Calculations with LDA, run in CP2K 2026.2, can tell us at which strain along [0001] under uniaxial stress the volume per atom of CdSiSe2 (P-6m2) comes to 24.769 Å³, within a tolerance of 0.009 Å³. The calculations can only be carried out at a fixed set of settings, namely -3, -2, -1 and 0 %.

Starting at 0 %, the calculation returns 24.818 Å³. With the current result too high, physics offers a clear hint: stretching a crystal usually gives it more volume. Following that hint, the search moves to −1 %, which gives 24.764 Å³. That result lies within the tolerance, and the search ends here, after two runs.